**A wanted Young's modulus within a set of crystals that contain yttrium**

Which of these 11 crystals that contain yttrium has a Young's modulus of 66 GPa, within 4 GPa? We calculate the Young's modulus with r2SCAN in GPAW, one candidate at a time.

From earlier calculations we already know the volume per atom of every candidate. These values are collected in the following table.

```
candidate             volume per atom (Å³)
YPtBi (half-Heusler)                 25.09
YTe (rock salt)                      29.24
YN (rock salt)                       14.62
Y3TlC (Pm-3m)                        23.60
YPdBi (half-Heusler)                 24.93
YTl3 (Cu3Au type)                    26.28
YAl2 (cubic Laves)                   20.17
YP (rock salt)                       22.90
YPd3 (Cu3Au type)                    17.22
YAl3 (Cu3Au type)                    19.11
YZn (R-3m)                           25.14
```

We can use what is known about crystals that contain yttrium. In earlier results, those with a larger volume per atom mostly had a lower Young's modulus, and we choose the next candidate accordingly.

The first candidate is YPd3, and its Young's modulus comes out as 153 GPa.

Too high. We therefore choose YP, with a larger volume per atom of 22.90 Å³, and obtain 157 GPa.

Here the rule of thumb fails: YP takes us further from the target. The volume per atom alone does not decide the result, but we continue. Since we are above the target, we move to a larger volume per atom. The candidate is YTe (29.24 Å³), and it gives 70 GPa.

So this crystal fits the target within the tolerance, and we stop here.